The aim is to find the biaxial strain in the (001) plane at which Zn2TeS (P-4m2) has a minimum direct gap of 0.712 eV to within 0.004 eV. Each run is a PBEsol+D3(BJ) calculation in PySCF. Before these calculations, the structures were relaxed with PBE. Only -3, -2, -1 and 0 % can be used as settings for the runs.

At 0 %, the first calculation yields 0.735 eV.

Since the first run, at the extreme setting, came out too high, the search can only move in one direction. −2 % comes next and gives 0.683 eV.

A straight line through the last two results puts the target near −0.9 %. We run the nearest available setting, −1 %, and get 0.713 eV.

This meets the target within the tolerance, which ends the search.